### Finding the share of As replaced by P that gives GaAlAs2 (Cm) the wanted density

This search looks for the share of As replaced by P at which the density of GaAlAs2 (Cm) hits 3.440 g/cm³ to within 0.060 g/cm³, using PBEsol as implemented in VASP. Runs are possible only at 0, 16.7, 66.7, 83.3 and 100 %.

A first calculation at 66.7 % yields 3.699 g/cm³.
Too high, but one point says nothing about the direction. A second run at 16.7 % gives 4.305 g/cm³.
A linear estimate from the last two runs points to about 88 %. We run at the closest available setting, 83.3 %, and get 3.478 g/cm³.
That meets the target of 3.440 g/cm³ within the tolerance, so no further runs are needed.